At what biaxial strain in the (110) plane is the mean nearest-neighbour distance of K2SnBr6 (Fm-3m) equal to 2.8949 Å, within 0.0008 Å? We answer with PBE runs in the unnamed code. Runs are possible only at -1.5, -1, -0.5 and 0 %.

Run 1, at 0 %, gives 2.9104 Å. The value is too high. We know that stretching a crystal usually moves its atoms apart, so −1 % is the setting to try, and it yields 2.8999 Å. Drawing a straight line through the last two points puts the target near −1.48 %. We run the nearest setting, −1.5 %, and get 2.8947 Å. This lies within the tolerance, so the search ends after three runs.

The complete sequence of runs is given in the table that follows.

```
strain (%)  mean nearest-neighbour distance (Å)
0                                        2.9104
−1                                       2.8999
−1.5                                     2.8947
```